Progress on adjusting biaxial strain in the (10-10) plane to bring the density of MgZnSi2O6 (R3) to a target value

At which biaxial strain in the (10-10) plane does MgZnSi2O6 (R3) reach a density of 4.381 g/cm³, within 0.004 g/cm³? We settle this with rigid-ion Morse calculations done in LAMMPS. Only the settings 0, +0.5, +1 and +1.5 % are available for runs.

A first run at +1.5 % yields 4.296 g/cm³. Our current value was too low. Physics helps here: stretching a crystal usually lowers its density. That fixes the side of the next setting, +1 %, and the run there gave 4.326 g/cm³.

The last two runs define a straight line that crosses the target at about +0.08 %. At 0 %, the closest setting we can use, the result is 4.383 g/cm³. This result is inside the tolerance, so the search is complete.

All runs mentioned above appear in the table below, in the same order in which they were made.

| strain (%) | density (g/cm³) |
|---|---|
| 1.5 | 4.296 |
| 1 | 4.326 |
| 0 | 4.383 |